Which of 14 crystals that contain strontium has a minimum direct gap of 4.9 eV within 0.1 eV? Candidates are calculated one after the other with AM05 in SIESTA. Values of formation energy for each candidate, from earlier calculations, are listed below.

| candidate | structure | formation energy (eV/atom) |
|---|---|---|
| SrLuCuS3 | Cmcm | -1.732 |
| Sr2ZrPbO6 | P4/mmm | -2.483 |
| Sr2HfSnO6 | I4/m | -2.884 |
| Sr2HfPbO6 | I4/m | -2.599 |
| BaSr2Hf3O9 | P4/mmm | -3.542 |
| SrTi2PbO6 | P4/mmm | -2.823 |
| SrSnO3 | I4/mcm | -2.319 |
| BaSr2Ti3O9 | P4/mmm | -3.373 |
| Sr3HfF10 | Pmmm | -4.021 |
| Sr2TiSnO6 | Fm-3m | -2.761 |
| Sr3ZnO4 | Cmmm | -2.380 |
| SrMgHfTiO6 | F-43m | -2.987 |
| SrTiN2 | P4/nmm | -1.658 |
| SrZnNF | P4/nmm | -1.734 |

Among crystals that contain strontium, a higher formation energy has mostly been found together with a smaller minimum direct gap in earlier results. This trend is used to select candidates.

SrZnNF is calculated first and gives 1.4 eV.

Below target. Next is BaSr2Hf3O9, with a lower formation energy (-3.542 eV/atom). Result: 3.8 eV.

The result falls short of the target. The next candidate has a lower formation energy: Sr3HfF10 (-4.021 eV/atom), which gives 4.9 eV.

This is the required crystal. The search is complete after three runs.